MgZn4O5 (Imm2) and the share of O replaced by S needed for a target mean nearest-neighbour distance

At which share of O replaced by S does the mean nearest-neighbour distance of MgZn4O5 (Imm2) reach 2.079 Å, within 0.010 Å? Calculations with PBEsol in the unnamed code answer this. We can compute the crystal only at 0, 40, 60, 80 and 100 %.

The search opens at 40 % with a result of 2.047 Å.

That is too low, and one run does not show which way to go, so we try 80 %. It gives 2.185 Å.

The results at 40 % and 80 % enclose the target. At 60 %, between the two, the value is 2.082 Å.

The value falls inside the tolerance around the target, which ends the search after three runs.

An interpolation between the runs places exactly 2.079 Å near 58.3 %.

For reference, the table gathers all of these runs in the order they happened.

| share replaced (%) | mean nearest-neighbour distance (Å) |
|---|---|
| 40 | 2.047 |
| 80 | 2.185 |
| 60 | 2.082 |